**Searching single layers that contain bromine for a wanted ionisation energy**

Here is the question. Which of these 10 single layers that contain bromine has an ionisation energy of 5.9 eV, within 0.1 eV? We calculate the ionisation energy one candidate at a time, with r2SCAN+D3(BJ) in GPAW.

Here is the band gap of each candidate. We know these from earlier calculations.

\begin{tabular}{lr}
\hline
candidate & band gap (eV) \\
\hline
Mg4I5Br3 & 4.4 \\
ZrBrN & 2.3 \\
NbS2Br2 & 1.9 \\
BiBr3 & 3.4 \\
CdBr2 & 4.0 \\
ZrPbBr6 & 3.0 \\
Bi2BrClO2 & 3.0 \\
CdGeBr6 & 1.9 \\
AuBr & 2.3 \\
MoTe4Br & 1.3 \\
\hline
\end{tabular}

Here is a rule of thumb for single layers that contain bromine. When the band gap is larger, the ionisation energy is mostly higher, too. Earlier results support this, and we use it to choose.

We calculate CdBr2 first and get 7.6 eV. Too high. We move to NbS2Br2, whose band gap is smaller at 1.9 eV. That gives 5.9 eV. That is close enough to the target. This crystal is the one, and it took two runs to find.